## Search of crystals that contain tellurium for a given mean nearest-neighbour distance

Goal: among 12 crystals that contain tellurium, find one with a mean nearest-neighbour distance of 2.603 Å, within 0.020 Å. Mean nearest-neighbour distance is calculated one candidate at a time with MACE-MPA-0+D3(BJ) in MACE.

Candidates with their known mean atomic mass:

| candidate | mean atomic mass (u) |
|---|---|
| ZnBeHgTe3 (Cm) | 110 |
| Zn2Cd2Te3Se (Fmm2) | 102 |
| Ga2TeSe (P-3m1) | 87 |
| GaInTeSe (P-3m1) | 98 |
| Mg2Cd6TeSe4S3 (Cm) | 79 |
| Bi4AsTe4Cl (C2/m) | 146 |
| Hg8Te6SeS (Pmm2) | 155 |
| Bi2TeSe2 (R-3m) | 141 |
| W3MoTe8 (Pmm2) | 139 |
| Y2Te2S (R-3m) | 93 |
| As4Te3S3 (R3m) | 78 |
| P2TeO8 (Pnnm) | 29 |

Earlier results on crystals that contain tellurium show a trend: where mean atomic mass is higher, mean nearest-neighbour distance is mostly larger. Candidates are chosen with this in mind. First candidate: Bi2TeSe2. Mean nearest-neighbour distance: 2.949 Å. Result too high. Next candidate Zn2Cd2Te3Se, mean atomic mass 102 u, lower than before. Result 2.597 Å. Result for Zn2Cd2Te3Se, 2.597 Å, satisfies the target of 2.603 Å after two runs.